# Mean nearest-neighbour distance of MgMn6Sn6 (P6/mmm) as a function of biaxial strain in the (0001) plane

Question: at which biaxial strain in the (0001) plane does the mean nearest-neighbour distance of MgMn6Sn6 (P6/mmm) reach 2.7071 Å, within 0.0010 Å? We answer this with PBEsol calculations in VASP. Runs are only possible at -1, 0, +1 and +2 %.

Starting point: +2 %. This gives 2.7162 Å. So far the result is too high. From physics, stretching a crystal usually moves its atoms apart. The next setting is chosen on the side this points to. +1 % gives 2.7118 Å.

From a linear estimate, the target lies at about -0.1 %. We pick 0 %, the nearest available setting, and get 2.7075 Å. That is within the tolerance of the target. The search ends here.